Using PET-OMat-S in UPET 0.3.1, we calculate the maximum zone-centre phonon frequency without LO shift of 9 crystals that contain vanadium one after the other until one reaches 703.40 cm⁻¹ within 10.00 cm⁻¹.

The table below gives the known mean atomic mass of each candidate.

| candidate | structure | mean atomic mass (u) |
|---|---|---|
| V6WN7 | R-3 | 41.97 |
| V4W4Si3Sn | P-43m | 95.17 |
| YV3O6 | R3 | 33.77 |
| Li3VNi3O8 | R-3m | 25.06 |
| MgV2SiO8 | Amm2 | 23.52 |
| Zr3VN | Cmcm | 67.72 |
| Ti3Nb2VN6 | Amm2 | 38.70 |
| VCrN2 | Pmm2 | 32.74 |
| Ti2VNiSi4 | Pm | 39.71 |

The choice of the next candidate follows a trend seen in earlier results for crystals that contain vanadium: a higher mean atomic mass mostly comes with a lower maximum zone-centre phonon frequency without LO shift.

1. We take YV3O6 first and obtain a maximum zone-centre phonon frequency without LO shift of 622.32 cm⁻¹.
2. Since the result falls short of the target, the next candidate has a lower mean atomic mass. We take MgV2SiO8 (23.52 u) and find 908.09 cm⁻¹.
3. Drawing a straight line through the two latest results, we expect the target at a mean atomic mass of roughly 30.86 u. VCrN2, with 32.74 u, lies nearest among the rest. It yields 704.19 cm⁻¹.

Here the result agrees with the target of 703.40 cm⁻¹, which identifies this crystal as the one sought.